**Locating the strain along [100] under uniaxial stress at which ZrNbCN (P4/mmm) attains a given volume per atom**

Using PBEsol in GPAW, we determined the strain along [100] under uniaxial stress required for the volume per atom of ZrNbCN (P4/mmm) to equal 11.300 Å³ within 0.004 Å³. Runs are available at -1.5, -1, -0.5 and 0 % and at no other settings.

At 0 %, the initial run gave a value of 11.379 Å³.
It is known that stretching a crystal usually gives it more volume. With the current value too high, the search moved to -1 %, where the result was 11.325 Å³.
From a linear estimate through the last two runs, the target should be reached at roughly -1.46 %. At -1.5 %, the closest accessible setting, the value was 11.298 Å³.
With this value inside the tolerance, the search was concluded.